Setting the Fermi velocity of LaI (NiAs type) by means of the strain along [0001] under uniaxial stress

The question here is at which strain along [0001] under uniaxial stress the Fermi velocity of LaI (NiAs type) reaches 4.304 ×10⁵ m/s, within 0.020 ×10⁵ m/s. I answered it with WC calculations in PySCF. Before these calculations, I relaxed the crystal structures with PBEsol. Only a fixed set of settings could be run, namely -2.4, -1.2, 0, +1.2 and +2.4 %.

The first run, at 0 %, gave 4.362 ×10⁵ m/s. The result lay above the target, and with only one run the direction was unclear. A run at −1.2 % gave 4.514 ×10⁵ m/s. That step took the value away from the target. The next run was at +2.4 %, on the opposite side, and gave 4.144 ×10⁵ m/s. A straight line through the last two runs reaches the target at about +0.8 %. The nearest available setting is +1.2 %, and it gave 4.307 ×10⁵ m/s. The result meets the target of 4.304 ×10⁵ m/s within the tolerance, which ended the search after four runs.

I list the runs here in the order in which they were performed.

| strain (%) | mean Fermi velocity (×10⁵ m/s) |
|---|---|
| 0 | 4.362 |
| −1.2 | 4.514 |
| 2.4 | 4.144 |
| 1.2 | 4.307 |